We calculate the band gap of 10 crystals of space group Cm one by one with HSE06@PBE in GPAW until one lands within 0.030 eV of 0.870 eV. The structures are relaxed with r2SCAN+D3(BJ) first and then used as they are. The mean atomic mass is known beforehand for each candidate:

| candidate | mean atomic mass (u) |
|---|---|
| Sn3Se4S2 | 81.79 |
| WMo3S8 | 60.68 |
| Ga8Te2Se3S3 | 71.63 |
| WMoTe4 | 131.70 |
| In8Te2Se3S3 | 94.18 |
| GaIn5Se6 | 93.14 |
| Ga6Se5S | 70.44 |
| GeSn2Se5S | 81.89 |
| Al8Te2Se3S3 | 50.26 |
| AlGa2Tl3TeSe5 | 108.50 |

Among crystals of space group Cm, those with a higher mean atomic mass mostly have a smaller band gap, according to earlier results. We use this to choose the next candidate. First, WMo3S8 yields 1.405 eV. The result exceeds the target. We move to a higher mean atomic mass and take In8Te2Se3S3 (94.18 u), which yields 1.001 eV. Fitting a straight line to the last two points gives a mean atomic mass of roughly 105.04 u. Of the remaining crystals, AlGa2Tl3TeSe5 comes closest at 108.50 u. It yields 0.861 eV. This crystal meets the target of 0.870 eV, so the search ends after three runs.